Goal: find one of 10 crystals that contain gallium with a bulk modulus of 86.10 GPa, within 3.00 GPa. Candidates are calculated one by one with PBEsol in the unnamed plane-wave code. Below is the formation energy for each candidate. These values come from earlier calculations.

\begin{tabular}{lrr}
\hline
candidate & structure & formation energy (eV/atom) \\
\hline
SrGa2Ge2O8 & P-3 & -2.039 \\
Ga2InBi2P & P3m1 & 0.048 \\
Sc3Al3Ga2Ru & P-62m & -0.677 \\
AlGa2AsN2 & P3m1 & -0.432 \\
AlGaInAsP2 & Cm & -0.343 \\
LiGa3As2Se2 & P-4m2 & -0.586 \\
AgGaS2 & P3m1 & -0.422 \\
GaAlSb2 & P3m1 & -0.109 \\
Ga2CuAgTe2Se2 & C2 & -0.308 \\
GaPt3 & Cu3Au type & -0.455 \\
\hline
\end{tabular}

In earlier results for crystals that contain gallium, the formation energy and the bulk modulus mostly move in opposite directions. A higher formation energy points to a lower bulk modulus. This guides the search.

First we calculate GaPt3. The bulk modulus is 249.03 GPa. The result is above the target. Next is Ga2InBi2P, whose formation energy is higher, at 0.048 eV/atom. It gives 45.30 GPa. A linear estimate from the last two results gives a formation energy of about -0.053 eV/atom. The closest remaining candidate is GaAlSb2, at -0.109 eV/atom. The result is 52.70 GPa. This is too low. So a crystal with a lower formation energy is next: AgGaS2, with -0.422 eV/atom. It gives 85.06 GPa. The search is complete. This is the crystal it was looking for.